The question is which of 8 crystals that contain copper has an effective hole mass of 0.761 mₑ, within 0.020 mₑ. The effective hole mass is calculated for one candidate at a time with WC in GPAW.

The table below lists the minimum direct gap for each candidate, taken from earlier calculations.

| candidate | structure | minimum direct gap (eV) |
|---|---|---|
| Cu3P | ReO3 type | 0.452 |
| Cu2O | Pn-3m | 0.543 |
| CdCu2SiSe4 | I-42m | 0.308 |
| TaCu3S4 | P-43m | 2.312 |
| GaCu2BSe4 | I-4 | 0.861 |
| AlCu2BSe4 | I-4 | 1.345 |
| Cu2CN2 | I4/mmm | 1.266 |
| InCu2BSe4 | I-4 | 0.553 |

Among crystals that contain copper, earlier results indicate that a larger minimum direct gap usually goes with a larger effective hole mass. That trend is used to guide the search.

First up is CdCu2SiSe4, with a result of 0.146 mₑ. The result is too low, so a crystal whose minimum direct gap is larger comes next. That is TaCu3S4 (2.312 eV), which gives 0.768 mₑ. This is the one we were after, which ends the search after two runs.